# A search among crystals that contain vanadium for a prescribed mean nearest-neighbour distance

Among 12 crystals that contain vanadium, a crystal is sought whose mean nearest-neighbour distance equals 2.596 Å to within 0.030 Å. Candidates are calculated one after the other with r2SCAN in VASP. The table below lists the candidates together with their mean atomic masses, which are already known.

```
candidate,structure,mean atomic mass (u)
LiV2O4,spinel,24.69
VRh2Sn,I4/mmm,93.87
NbVO5,Pmn2_1,31.98
VWSi2Ge2,P4mm,72.70
ZrV2MoSi4,Pmm2,50.17
NbV5C3,P31m,42.63
VW3Si8,P2/m,68.93
ZrTi2VSi6Ge2,C2,45.97
Ti2VSi3,Amm2,38.49
NbV2CN2,Pm,39.14
Hf2VC3,P2/m,73.99
MgV2ZnO6,Amm2,28.76
```

In earlier results for crystals that contain vanadium, the mean atomic mass and the mean nearest-neighbour distance mostly rise together: a higher mean atomic mass goes with a larger mean nearest-neighbour distance. This is used to select candidates. Starting with LiV2O4, the calculation gives a mean nearest-neighbour distance of 1.943 Å. Since the value is too low, a candidate with a higher mean atomic mass follows, namely VW3Si8 with 68.93 u. The calculation gives 2.564 Å. A straight line through the last two results puts the target at a mean atomic mass of about 71.21 u. Of those left, VWSi2Ge2 comes nearest (72.70 u), and it gives 2.585 Å. This crystal is the one looked for, and no further candidates need to be examined.